Locating a target density among crystals that contain oxygen

One candidate at a time, the density of 13 crystals that contain oxygen is calculated with HSE06 in the unnamed code until one lies within 0.1 g/cm³ of 6.3 g/cm³. The following table gives the mean atomic mass of each candidate, which is already known.

```
candidate           mean atomic mass (u)
Y2O3 (P-3m1)                          45
SrCd2O3 (Cmmm)                        60
Sc2Sn2O7 (C2/m)                       40
Ba2GaIn3O8 (P3)                       58
CaLa2MnO6 (R-3)                       47
LaWO4 (Cmmm)                          64
YGaCO (P6_3mc)                        47
YCuSeO (P4/nmm)                       62
Sc3Ga4InO12 (C2/m)                    36
ZrSn3O8 (Cm)                          48
GaAgO2 (R-3m)                         52
BaZnO2 (Cmcm)                         59
CdSnO3 (R-3)                          56
```

The choice draws on earlier results for crystals that contain oxygen: those with a higher mean atomic mass mostly show a higher density.

First in line is Ba2GaIn3O8, whose density is 5.2 g/cm³. This is too low, so a crystal with a higher mean atomic mass is next: LaWO4, with 64 u. It gives 7.5 g/cm³. With the result too high, BaZnO2 is chosen for its lower mean atomic mass of 59 u. It yields 6.3 g/cm³. Here the search stops, since this crystal meets the target within the tolerance.